Dependence of the volume per atom of WP (WC type) on strain along [11-20] under uniaxial stress

For WP (WC type), the strain along [11-20] under uniaxial stress is varied until the volume per atom lies within 0.01 Å³ of 14.35 Å³. The volume per atom at each setting is calculated with SevenNet-l3i5 in SevenNet. Runs are available only at -2, -1, 0, +1 and +2 %.

A first calculation at 0 % yields 14.46 Å³. Because stretching a crystal usually gives it more volume, a value that is too high calls for a move toward −2 %. That run gives 14.35 Å³. This is within the tolerance, and the search ends.